### A search among crystals of two elements for a chosen minimum direct gap

Among 13 crystals of two elements, I wanted to find one with a minimum direct gap of 3.245 eV, allowing 0.100 eV. Rather than calculating all of them, I computed the minimum direct gap with PBEsol+SOC in GPAW for one candidate after another. Before these calculations, I relaxed the structures with a different method, PBE. The candidates and their known mean atomic masses are as follows.

| candidate | mean atomic mass (u) |
|---|---|
| GaN (wurtzite) | 41.9 |
| AlN (wurtzite) | 20.5 |
| NaBr (rock salt) | 51.4 |
| SnC (P6_3mc) | 65.4 |
| AlSb (wurtzite) | 74.4 |
| GaP (R-3m) | 50.3 |
| GaN (zinc blende) | 41.9 |
| GaP (zinc blende) | 50.3 |
| Si5Ge (P3m1) | 35.5 |
| SiC (P6_3mc) | 20.0 |
| WO3 (R-3c) | 58.0 |
| SO3 (R-3c) | 20.0 |
| AlP (wurtzite) | 29.0 |

My choice is guided by earlier results for crystals of two elements, in which those with a higher mean atomic mass mostly show a smaller minimum direct gap.

The search starts with GaP (R-3m). Its minimum direct gap is 1.032 eV. The result is below the target. Moving to a lower mean atomic mass, I took SiC, at 20.0 u, which gives 3.230 eV. I stop here, since this crystal meets the target of 3.245 eV.